## Tuning InNiCu (P3m1) to a set lattice parameter a through the pressure

This entry searches for the pressure at which InNiCu (P3m1) has a lattice parameter a of 4.21 Å, within 0.01 Å. All runs use SevenNet-0 in SevenNet 0.13.0. Runs are available only at 0, 5, 10 and 15 GPa.

First run: 0 GPa, giving 4.33 Å. The value so far is too high. Since pressure usually shortens the lattice parameters, the next setting is 10 GPa. It gives 4.24 Å. A linear estimate from the last two runs puts the target at about 13.3 GPa. The next run is at 15 GPa, the nearest setting. Result: 4.20 Å. This is within the tolerance. The search ends.